The aim is an electron affinity of 3.95 eV for WMoSe4 (single layer), within 0.01 eV, and the biaxial strain in its plane needed for it is determined by calculation (PBEsol, SIESTA). Runs are possible at -0.5, 0, +0.5 and +1 % and at no other settings.

A first run was made at +0.5 %, giving 3.91 eV. The result is too low. Since one run does not show which way to go, a second run was made at -0.5 %, giving 3.84 eV. A linear estimate from the last two runs places the target near +1.07 %. The closest available setting is +1 %, where 3.98 eV was obtained. With +1 %, the closest result of 3.98 eV is obtained, but it is not within the tolerance. The target of 3.95 eV is enclosed by the results for the neighbouring settings +0.5 % and +1 %. If a straight line is drawn between these two results, the target is reached at about +0.79 %.